You wanted to know what strain along [001] under uniaxial stress brings the volume per atom of ZrTi3O8 (P2) to 11.22 Å³, give or take 0.01 Å³. I ran MACE-MPA-0 calculations in MACE to find out. The calculations can only be run at -1.6, -0.8, 0, +0.8 and +1.6 %.

To begin with I did a run at 0 % and got 11.15 Å³. Because stretching a crystal usually gives it more volume, a value that is too low tells you which side of the range to search. I therefore went to +0.8 % and got 11.18 Å³. A linear estimate from the last two points puts the target at roughly +1.87 %, so the next run was at +1.6 %, the closest available setting, giving 11.22 Å³. That falls within the tolerance, so no further runs were needed.

Below is a summary of each run mentioned above, kept in the order I ran them.

| strain (%) | volume per atom (Å³) |
|---|---|
| 0 | 11.15 |
| 0.8 | 11.18 |
| 1.6 | 11.22 |